**Adjusting the biaxial strain in the (100) plane to set the static permittivity of SiO2 (rutile)**

For SiO2 (rutile), the question is which biaxial strain in the (100) plane brings the static permittivity to 11.12, within 0.04. Runs with PBEsol in VASP settle it. Calculations are available only at the following settings: -2, -1, 0, +1 and +2 %.

At −2 %, the starting point, the result is 10.30. A value that is too low at the very edge of the range leaves only one side to search. Of the settings on that side, −1 % comes next. It gives 10.42.

The last step went the right way but not far enough, so the next run is made further on, at 0 %. It gives 10.60. A straight line through the last two runs reaches the target at about +2.9 %. The nearest setting available is +2 %, which gives 11.14. The result meets the target of 11.12 within the tolerance, which ends the search after four runs.